Using the biaxial strain in the (010) plane to reach a target density for NbReWMoS8 (Pmm2)

Suppose we need the density of NbReWMoS8 (Pmm2) to be 6.075 g/cm³, to within 0.020 g/cm³. At which biaxial strain in the (010) plane does that happen? Calculations with r2SCAN+D3(BJ) in VASP can tell us. You cannot pick any value you like here. Runs are possible at -2, -1, 0, +1 and +2 %, and at no other settings.

To begin, a run at 0 % yields 6.303 g/cm³. So far the value is too high. Since stretching a crystal usually lowers its density, the next setting should lie on the side this points to, so we try +1 %. It gives 6.187 g/cm³. Next, we draw a straight line through the last two points. It meets the target near +2.0 %, so we run at +2 %, the closest setting, and get 6.072 g/cm³. That is within the tolerance of the target, so the search is finished.